Using r2SCAN in VASP, we search for the biaxial strain in the (010) plane that brings the density of Ta2O5 (C2/c) to 8.63 g/cm³, accepting any result within 0.01 g/cm³. Only the settings 0, +0.75, +1.5 and +2.25 % are available for runs.

At 0 %, the starting point, the result is 8.71 g/cm³.

Our current value was too high. Physics helps here: stretching a crystal usually lowers its density. That fixes the side of the next setting, +1.5 %, and the run there gave 8.57 g/cm³.

The last two runs define a straight line that crosses the target at about +0.86 %. At +0.75 %, the closest setting we can use, the result is 8.64 g/cm³.

The value is within the tolerance, and we stopped the search at this point, after three runs in total.